## Screening crystals that contain iodine for a target Fermi velocity

Search among 16 crystals that contain iodine for a Fermi velocity of 3.5 ×10⁵ m/s, tolerance 0.1 ×10⁵ m/s. Method: PBE in VASP 6.6.1, one candidate per run. The search starts from the known mean atomic mass of each crystal, listed here.

| candidate | mean atomic mass (u) |
|---|---|
| MnHgPI (P3m1) | 103.4 |
| MnZnPI (P3m1) | 69.5 |
| PdPtAsI (P3m1) | 125.8 |
| Cd2SbI (R-3m) | 118.4 |
| Co2PI (P-6m2) | 68.9 |
| CoNiPI (P3m1) | 68.9 |
| Fe2PI (P-6m2) | 67.4 |
| Ti2IN (P-6m2) | 59.2 |
| MnCdPI (P3m1) | 81.3 |
| Cd2PI (R-3m) | 95.7 |
| Mn2PI (P-6m2) | 66.9 |
| Cd2AsI (R-3m) | 106.7 |
| MnNiPI (P3m1) | 67.9 |
| MgCuPI (Pmm2) | 61.4 |
| Fe2PI (R-3m) | 67.4 |
| MnCoPI (P3m1) | 67.9 |

The choice follows a trend seen in earlier results. For crystals that contain iodine, those with a higher mean atomic mass mostly have a higher Fermi velocity.

Run 1 is MnHgPI. The Fermi velocity comes out at 2.3 ×10⁵ m/s. Too low, so we look for a higher mean atomic mass. PdPtAsI has 125.8 u. It gives 3.5 ×10⁵ m/s. This is the crystal in question, and the search is done.